## Finding a crystal with a given density among crystals that contain aluminium

Among 11 crystals that contain aluminium, we looked for a density of 3.14 g/cm³, within 0.07 g/cm³. The density was computed with r2SCAN+D3(BJ) in GPAW 26.7.0 for one candidate at a time.

The known mean atomic mass of every candidate is listed below.

```
candidate   structure  mean atomic mass (u)
AlInSbAs          R3m                    85
Ca4Li5Al3        P2/m                    23
AlIn2Sb3         P3m1                   104
AlGa3P4         P-43m                    45
Al2AsP           P3m1                    40
Al3B3As2N4       P3m1                    27
AlGaO3            R3m                    29
AlN         NiAs type                    20
AlGa3AsP3         R3m                    50
AlB5P3N3         P3m1                    18
AlGa2As2P       I-4m2                    58
```

We guided the choice by a trend seen in earlier results for crystals that contain aluminium. Those with a higher mean atomic mass mostly show a higher density.

The first calculation, for AlIn2Sb3, gives 5.30 g/cm³.

The value is too high. The next candidate, AlGa3P4, has a lower mean atomic mass of 45 u and gives 3.68 g/cm³.

To lower the result, we chose AlGaO3, whose mean atomic mass is lower (29 u). This gives 4.63 g/cm³.

AlGaO3 does not follow the rule of thumb, since its result lies further from the target. The mean atomic mass is not the only factor. To lower the result, we chose AlB5P3N3, whose mean atomic mass is lower (18 u). This gives 3.13 g/cm³.

This crystal meets the target of 3.14 g/cm³, and the search ends.